At which biaxial strain in the (0001) plane does the mean nearest-neighbour distance of Mo2Te3Se (P-6m2) come to 2.675 Å, within 0.001 Å? The following runs with rev-vdW-DF2 in VASP 6.6.1 settle this. Calculations are available only at the following settings: -1, -0.5, 0, +0.5 and +1 %.

We start at 0 % and obtain 2.672 Å.

The next run uses +0.5 %. It was chosen because the value so far is too low and because stretching a crystal usually moves its atoms apart. The result is 2.675 Å.

The result is within the tolerance, which ends the search.